The task is to find, among 11 crystals with the wurtzite structure, one with a band gap of 2.2 eV, give or take 0.2 eV. Candidates are calculated one by one with r2SCAN in Quantum ESPRESSO 7.5. Each structure had first been relaxed with PBEsol, a separate method from that used for the calculations themselves. The mean atomic mass of each candidate is already known, and is listed below.

```
candidate  mean atomic mass (u)
CuCl                         49
AlP                          29
MnS                          43
AuCl                        116
ZnS                          49
AgCl                         72
BN                           12
LiCl                         21
NbN                          53
ZnO                          41
WN                           99
```

The choice is guided by what earlier results show for crystals with the wurtzite structure: those with a higher mean atomic mass mostly have a smaller band gap. The first candidate is MnS, with a band gap of 1.0 eV. Too low, so we turn to a lower mean atomic mass, choosing AlP (29 u), which gives 2.3 eV. That settles it: this is the crystal that meets the target of 2.2 eV.